The question is which biaxial strain in the (001) plane gives ScInCo6N2 (P4/mmm) a volume per atom of 10.527 Å³, allowing a deviation of 0.020 Å³. I answer it with VASP 6.6.1, at the PBEsol level. I can only run calculations at the following settings: -3, -2, -1 and 0 %.

The first run, at -3 %, gives 10.477 Å³. I next try -1 %, because the current value is too low and stretching a crystal usually gives it more volume. The run gives 10.726 Å³. Since -3 % and -1 % bracket the target, I try -2 %, which lies between them, and get 10.599 Å³. The target of 10.527 Å³ lies between the results for -3 % and -2 %, which are neighbouring settings, but neither result is within the tolerance. The closest is -3 %, with 10.477 Å³. A straight line between the two results reaches the target at about -2.6 %.

Below, in order of execution, are all the runs covered in this entry.

<table>
<tr><th>strain (%)</th><th>volume per atom (Å³)</th></tr>
<tr><td>-3</td><td>10.477</td></tr>
<tr><td>-1</td><td>10.726</td></tr>
<tr><td>-2</td><td>10.599</td></tr>
</table>